### Screening crystals of space group I4/mmm by longitudinal speed of sound

Among 14 crystals of space group I4/mmm, the one with a longitudinal speed of sound of 4.17 km/s, within 0.09 km/s, is sought. The longitudinal speed of sound is calculated for one candidate at a time, with MACE-MPA-0 in MACE 0.3.16. Earlier work provides volume per atom for each candidate, as listed in the following table.

```
candidate   volume per atom (Å³)
Ta2NbCo2Cu                 14.46
Lu5YAl2N2                  20.30
Ba2TiTe4                   36.56
Sr4Bi2O                    32.02
Ti2Nb2C3N                  10.64
CrN                         8.65
FeCoNi4Pt6                 13.57
FeNi2Pd                    12.42
Nb8Sn                      18.65
Sr4As2O                    27.89
Au8Pt                      17.75
Sr4Sb2O                    30.96
BaO2                       17.41
ZrPt8                      16.12
```

For crystals of space group I4/mmm, earlier results indicate that a larger volume per atom mostly goes with a lower longitudinal speed of sound. The candidates are chosen with this in mind.

The first candidate is Au8Pt. Its longitudinal speed of sound comes out as 3.12 km/s. The value is too low. The next candidate, FeNi2Pd, has a smaller volume per atom (12.42 Å³). For it, 5.58 km/s is obtained. A linear estimate points to a volume per atom of about 15.47 Å³. Among the remaining crystals, ZrPt8 is closest (16.12 Å³). For it, 4.23 km/s is found. With this crystal, the search is complete after three runs.